Runs with RPBE+D3(BJ) in PySCF were used to locate the biaxial strain in the (0001) plane at which the minimum direct gap of AlGa2P3 (P3m1) equals 1.88 eV to within 0.04 eV. Before these calculations, the structures had been relaxed with PBEsol. Only -1.2, 0, +1.2 and +2.4 % are available as settings for the runs.

A first calculation at -1.2 % returns 2.03 eV.

The opening run was at the limit of the settings and gave too high a value. All other settings are therefore on the same side, and +1.2 % came next. It returned 1.60 eV.

A straight line through the last two runs reaches the target at about -0.4 %. The nearest available setting is 0 %, which gives 1.88 eV.

The value is acceptably close to 1.88 eV, so no further runs are needed.